# Controlling the change in volume per atom of LiAuO (Fddd) through the pressure

To locate the pressure giving a change in volume per atom of -13.33 % (within 0.50 %) for LiAuO (Fddd), a series of PET-MAD-S 1.6 calculations was run in UPET. The grid of settings comprised 5, 10, 15 and 20 GPa only.

The first run, at 5 GPa, gave -5.55 %.
A value that was too high came from the first run, which used an extreme setting. The remaining settings all lay on one side, so 10 GPa was taken next, with a result of -9.90 %.
A linear estimate from the last two runs placed the target near 13.9 GPa, so the next run was made at 15 GPa, the closest available setting. It gave -13.43 %.
The value was within the tolerance, and the search was complete after three runs.

The table below lists the complete set of runs, ordered as they were carried out.

| pressure (GPa) | change in volume (%) |
|---|---|
| 5 | -5.55 |
| 10 | -9.90 |
| 15 | -13.43 |